For AlP (wurtzite), the aim is to locate the pressure at which the change in volume per atom equals -4.44 % within 0.20 %. The runs below were done with GFN1-xTB in tblite. For this question the available runs cover 1, 2, 3 and 4 GPa only.

At 4 GPa, the starting point, the calculation yields -4.96 %. The opening run sat at the end of the available range and fell short of the target. Only one direction is left to try, so 2 GPa follows, with a result of -2.68 %.

Since the target falls between the values found at 2 GPa and at 4 GPa, 3 GPa is tried next. It gives -3.87 %. This search does not end in a match. The results for the neighbouring settings 3 GPa and 4 GPa lie on either side of the target of -4.44 %, each outside the tolerance. The nearer is 4 GPa at -4.96 %. By linear interpolation, the target corresponds to about 3.5 GPa.